Which of the crystals of two elements has the wanted Debye temperature

From 15 crystals of two elements, find one with a Debye temperature of 182 K, to within 20 K. Candidates are calculated singly with r2SCAN in the unnamed code.

For each candidate, earlier calculations provide the mean nearest-neighbour distance:

| candidate | mean nearest-neighbour distance (Å) |
|---|---|
| Cu3Ag (Cu3Au type) | 2.64 |
| Al2Ru (Fddd) | 2.57 |
| VPd2 (Immm) | 2.68 |
| ThSc (P4/mmm) | 3.40 |
| VRh3 (Cu3Au type) | 2.67 |
| ScS (NiAs type) | 2.63 |
| PbTe (rock salt) | 3.27 |
| LiPt8 (I4/mmm) | 2.70 |
| SnSe2 (Fd-3m) | 2.72 |
| Ge3N4 (I-43d) | 1.85 |
| AlN (zinc blende) | 1.89 |
| TiP (rock salt) | 2.49 |
| HfN (rock salt) | 2.26 |
| GaN (wurtzite) | 1.95 |
| MoSb (CsCl type) | 2.86 |

To choose the next candidate, use the trend seen earlier for crystals of two elements: those with a larger mean nearest-neighbour distance mostly have a lower Debye temperature.

1. Candidate one, Cu3Ag, has a Debye temperature of 322 K.
2. The result lies above the target, so SnSe2, whose mean nearest-neighbour distance is larger at 2.72 Å, is tried. It gives 225 K.
3. That is too high, so a crystal with a larger mean nearest-neighbour distance comes next: MoSb, with a mean nearest-neighbour distance of 2.86 Å. It gives 381 K.
4. Against the rule of thumb, MoSb moved the value away from the target. The mean nearest-neighbour distance alone does not decide, and the search goes on. To bring the value down, PbTe is taken next, since its mean nearest-neighbour distance is larger (3.27 Å). The result is 183 K.

Since this result meets the target within the tolerance, this crystal is the answer.